We have 11 crystals that contain mercury and want the one whose formation energy is -0.0825 eV/atom, give or take 0.0100 eV/atom. Each candidate is calculated separately with PBEsol in GPAW. For each candidate the mean atomic mass is already available:

```
candidate          mean atomic mass (u)
SrHg2As2 (R-3m)                   127.7
Hg2Sb2Te5 (P-3m1)                 142.5
Cd4Hg2SeS5 (P3m1)                  90.8
NaHg (Cmcm)                       111.8
Cd3HgSe4 (P3m1)                   106.7
Hg4SeS3 (Pm)                      122.2
Zn2CdHgTe4 (I-4)                  119.3
Cd3HgSeS3 (P3m1)                   89.1
BeCd2HgSe4 (Pmm2)                  93.8
Mg3HgSeS3 (Pm)                     56.1
In2HgS4 (I-4)                      79.8
```

What helps in picking candidates is that, for crystals that contain mercury, earlier results mostly pair a higher mean atomic mass with a higher formation energy.

The calculation for In2HgS4, the first candidate, gives -0.4908 eV/atom. To bring the value up, the next candidate needs a higher mean atomic mass. That is Zn2CdHgTe4, with 119.3 u, which gives -0.3360 eV/atom. We are below the target, so I chose Hg2Sb2Te5, which has a higher mean atomic mass (142.5 u). The calculation gives -0.0837 eV/atom. Hg2Sb2Te5 meets the target with -0.0837 eV/atom, after three runs.